## Setting the density of BaZrO3 (cubic perovskite) by varying the pressure

To find out at which pressure the density of BaZrO3 (cubic perovskite) equals 6.170 g/cm³ to within 0.009 g/cm³, a series of PET-OMat-S calculations was run in UPET 0.3.1. Only the settings 0, 1.5, 3 and 4.5 GPa were available for the runs.

The search begins at 1.5 GPa, where the result is 6.107 g/cm³.

It is known that pressure raises the density. As the current value was too low, this pointed towards 3 GPa, and that run returned 6.165 g/cm³.

Since this result lies within the tolerance, the search was complete after two runs.